The aim is to find the strain along [100] under uniaxial stress at which TiWO5 (Pmc2_1) has a minimum direct gap of 0.96 eV, within 0.01 eV. The minimum direct gap is calculated with PBEsol in VASP. The available settings are limited to -0.75, 0, +0.75 and +1.5 %.

The first run, at +1.5 %, gives 0.70 eV. The value from the first run, at the end of the range, is too low. The search therefore continues on the one remaining side with +0.75 %, which yields 0.78 eV.

The last two runs, joined by a straight line, point to about −0.94 %. At −0.75 %, the nearest available setting, the result is 0.96 eV. With this result inside the tolerance, the search is complete after three runs.